**The biaxial strain in the (001) plane needed for a chosen minimum direct gap in SnSiO4 (Cmmm)**

The question is at which biaxial strain in the (001) plane the minimum direct gap of SnSiO4 (Cmmm) reaches 2.243 eV, within 0.010 eV. We answer it with PBEsol calculations in VASP 6.6.1. Any run has to use one of -1.5, -1, -0.5 and 0 %. Settings in between are not available.

The first run, at -0.5 %, gives 2.155 eV. The value falls short, but one run gives no direction. At 0 % we get 2.071 eV. Drawing a line through the last two points puts the target near -1.02 %. We take -1 %, the closest option, and get 2.239 eV. So -1 % does it, giving 2.239 eV. In total we needed three runs.